Screening crystals of space group Cmm2 that contain sulfur by Debye temperature

The question was which of 10 crystals of space group Cmm2 that contain sulfur has a Debye temperature of 253.9 K, within 5.0 K. The Debye temperature had to be calculated with PET-OMat-S in UPET 0.3.1 for one candidate at a time. The table below lists the mean atomic mass of each candidate, which was known beforehand:

| candidate | mean atomic mass (u) |
|---|---|
| NiCu3Se2S2 | 58.92 |
| Mg3Zn3Cd2S8 | 46.90 |
| Mg3Be3Cd2S8 | 36.33 |
| Mg3HgSe2S2 | 61.95 |
| MgCd3Se2S2 | 72.95 |
| MnCu3Se2S2 | 58.45 |
| Rb4MoSe2S2 | 73.32 |
| Mg3CdSe2S2 | 50.92 |
| ZnIn2Se2S2 | 73.87 |
| Mg3Zn2BeCd2S8 | 43.37 |

To choose the next candidate, I relied on earlier results for crystals of space group Cmm2 that contain sulfur: those with a higher mean atomic mass mostly show a lower Debye temperature.

Starting with Mg3Zn3Cd2S8, I obtained a Debye temperature of 304.5 K. This value is too high. A higher mean atomic mass was called for, so I chose MnCu3Se2S2, at 58.45 u, which gave 217.9 K. On a straight line through the two latest results, the target corresponds to a mean atomic mass of about 53.65 u. Among the remaining crystals, Mg3CdSe2S2 is closest at 50.92 u. It gave 256.8 K. That result identifies the crystal I was looking for, and no further candidates were examined.